Which biaxial strain in the (100) plane gives Ga2O3 (C2/m) the wanted band gap

The question is at which biaxial strain in the (100) plane the band gap of Ga2O3 (C2/m) reaches 2.94 eV, within 0.01 eV. I answered it with r2SCAN calculations in the unnamed plane-wave code. We can only run the calculations at -2.4, -1.2, 0, +1.2 and +2.4 %.

I started at 0 %, which gives 3.02 eV. That is too high, and one run does not show which way to go, so the second run is at +1.2 %. It gives 2.94 eV. This meets the target of 2.94 eV within the tolerance, and the search stops after two runs.